### Target elastic constant C44 for ZrGeO4 (I4_1/a): a search over pressure

The aim of this search is to find the pressure at which the elastic constant C44 of ZrGeO4 (I4_1/a) reaches 83 GPa, within 1 GPa. Each setting is checked by a calculation with PET-OMAD-S in UPET. The available settings are 0, 5, 10 and 15 GPa, and runs at any other setting are not possible.

At 15 GPa, the starting point, the result is 86 GPa. With the starting setting at the edge of what is available and its result above the target, the search can only proceed in one direction. It moves to 10 GPa, where the calculation returns 83 GPa. With this, the target of 83 GPa is met within the tolerance, and no further runs are needed.